# Pressure required for a specified mean nearest-neighbour distance in ZnSO4 (F-43m)

For ZnSO4 (F-43m), the pressure is varied until the mean nearest-neighbour distance equals 1.5419 Å within 0.0010 Å. Each run is a PET-OMat-S calculation in UPET. Only the settings 0, 1.5, 3, 4.5 and 6 GPa can be run.

Run 1 at 0 GPa: 1.5492 Å. Pressure usually brings the atoms closer together. With the value too high, this points to 3 GPa as the next setting. Result: 1.5362 Å.

By a linear estimate, the target lies at about 1.7 GPa. Running at the nearest available setting, 1.5 GPa, gives 1.5425 Å. This is within tolerance of the target, and the search ends.